Among 14 crystals that contain gallium, I looked for one with a minimum optical phonon frequency of 113.56 cm⁻¹, within 6.00 cm⁻¹. I calculated the minimum optical phonon frequency with LDA in SIESTA, one candidate at a time.

Earlier calculations give the bulk modulus for all candidates. I list them below.

```json
[
  {"candidate": "GaInSe2", "structure": "R3m", "bulk modulus (GPa)": 34.0},
  {"candidate": "GaInS2", "structure": "P6_3mc", "bulk modulus (GPa)": 41.3},
  {"candidate": "GaIn3Te2Se2", "structure": "Cm", "bulk modulus (GPa)": 27.2},
  {"candidate": "GaInAs2", "structure": "P3m1", "bulk modulus (GPa)": 64.2},
  {"candidate": "AlGaSbP", "structure": "Pmm2", "bulk modulus (GPa)": 68.4},
  {"candidate": "AlGaS3", "structure": "R-3", "bulk modulus (GPa)": 102.6},
  {"candidate": "GaInSe2", "structure": "P6_3mc", "bulk modulus (GPa)": 37.6},
  {"candidate": "AlGa2InSb4", "structure": "Cm", "bulk modulus (GPa)": 52.4},
  {"candidate": "GaInAsN", "structure": "P3m1", "bulk modulus (GPa)": 95.8},
  {"candidate": "AlGaPN", "structure": "P3m1", "bulk modulus (GPa)": 111.5},
  {"candidate": "GaBP2", "structure": "P-4m2", "bulk modulus (GPa)": 122.1},
  {"candidate": "Ga2Pd", "structure": "antifluorite", "bulk modulus (GPa)": 114.9},
  {"candidate": "MgGa4CdO8", "structure": "F-43m", "bulk modulus (GPa)": 183.3},
  {"candidate": "YGaN2", "structure": "P-4m2", "bulk modulus (GPa)": 141.3}
]
```

I chose candidates using a trend from earlier results for crystals that contain gallium. Within this group, a higher bulk modulus is mostly accompanied by a higher minimum optical phonon frequency. I calculated GaInAsN first. The result was 67.32 cm⁻¹. To bring the value up, I turned to a crystal with a higher bulk modulus. That was YGaN2, at 141.3 GPa, which gave 160.85 cm⁻¹. The last two results place the target at a bulk modulus of about 118.3 GPa on a straight line. Nearest among the remaining crystals is Ga2Pd (114.9 GPa), which gave 168.41 cm⁻¹. Against the rule of thumb, Ga2Pd took the value further from the target. The bulk modulus evidently does not decide everything, but I continued the search. To bring the value down, I turned to a crystal with a lower bulk modulus. That was AlGaS3, at 102.6 GPa, which gave 86.67 cm⁻¹. Following a straight line through the last two results leads to a bulk modulus of about 106.6 GPa. I ran AlGaPN, the nearest remaining candidate at 111.5 GPa, and obtained 110.40 cm⁻¹. That matches the target of 113.56 cm⁻¹ within the tolerance, which makes this crystal the one sought. The search took five runs.